Using Quantum ESPRESSO 7.5 with PBEsol, we looked for the biaxial strain in the (001) plane at which TiO2 (I4_1/amd) attains a mean nearest-neighbour distance of 1.9300 Å, accepting results within 0.0030 Å. Runs are available at -2, -1, 0, +1 and +2 % and at no other settings.

Beginning at -1 %, we find 1.9165 Å. The value so far is too low. Since stretching a crystal usually moves its atoms apart, the next run moved to +1 %, which gave 1.9429 Å. From a straight line through the last pair of results, the target should be reached near 0.0 %. The nearest setting available to us is 0 %, and it yields 1.9294 Å. This meets the target: at 0 %, the result is 1.9294 Å, after three runs in total.

We list the complete sequence of runs below, from first to last.

```
strain (%)  mean nearest-neighbour distance (Å)
-1                                       1.9165
1                                        1.9429
0                                        1.9294
```